Tuning the band gap of Cd2TeS (P3m1) by biaxial strain in the (0001) plane

The search concerns Cd2TeS (P3m1) and asks which biaxial strain in the (0001) plane brings its band gap to 0.535 eV, within 0.006 eV. The answer is obtained from r2SCAN calculations in the unnamed code. Calculations are available only at 0, +1, +2 and +3 %.

The first run, at 0 %, gives 0.483 eV. A value that is too low at the very edge of the range leaves only one direction open. Accordingly, +2 % is tried next, with a result of 0.550 eV. The target is now bracketed by the runs at 0 % and +2 %. A run at +1 %, between these two settings, gives 0.519 eV. Although 0.535 eV lies between the results for +1 % and +2 %, which are adjacent among the available settings, both results lie outside the tolerance. The best available setting is therefore +2 %, with 0.550 eV. Linear interpolation between the two gives approximately +1.5 % as the point where the target would be met.

All runs are listed in the following table in the order of their execution.

\begin{tabular}{lr}
\hline
strain (\%) & band gap (eV) \\
\hline
0 & 0.483 \\
2 & 0.550 \\
1 & 0.519 \\
\hline
\end{tabular}